Picking one of the crystals of space group P-6m2 by its minimum direct gap

Our candidates are 12 crystals of space group P-6m2. The goal is a minimum direct gap of 5.76 eV, within 0.10 eV. Each calculation uses HSE06 in PySCF and covers one crystal. The geometry of each crystal was relaxed earlier, using rev-vdW-DF2. The mean atomic mass is already known for every candidate. Here it is:

\begin{tabular}{lr}
\hline
candidate & mean atomic mass (u) \\
\hline
BN & 12.4 \\
AlN & 20.5 \\
B2AsN & 27.6 \\
Al2PN & 24.7 \\
BP & 20.9 \\
GaN & 41.9 \\
In2PCl & 74.0 \\
GeSiC2 & 31.2 \\
In2PI & 96.9 \\
MoSeS & 69.0 \\
AlBN2 & 16.5 \\
BAs & 42.9 \\
\hline
\end{tabular}

Earlier results give us a rule of thumb for crystals of space group P-6m2. When the mean atomic mass is higher, the minimum direct gap is mostly smaller. This guides which candidate we try.

1. We begin with In2PI and get 1.26 eV.
2. We are below the target. So we look for a lower mean atomic mass. BN, at 12.4 u, gives 5.79 eV.

That is close enough to 5.76 eV. This crystal is the one we wanted.